Adjusting the pressure to give Na (bcc) a chosen volume per atom

For Na (bcc), the task is to find the pressure at which the volume per atom comes to 26.896 Å³, give or take 0.400 Å³. The runs were done with PBEsol in Quantum ESPRESSO 7.5. Keep in mind that we can only run the calculations at 2, 4, 6 and 8 GPa, so the answer has to be one of those settings.

At 6 GPa, the starting point, the result is 24.914 Å³. The current result is too low, and pressure lowers the volume per atom. Putting those two together, the next setting to try was 2 GPa. It gave 30.345 Å³.

From the last two runs, a linear estimate gives about 4.5 GPa. Taking the nearest available setting, 4 GPa, the result is 27.097 Å³. Since this is within the tolerance, the search is finished, with three runs in total.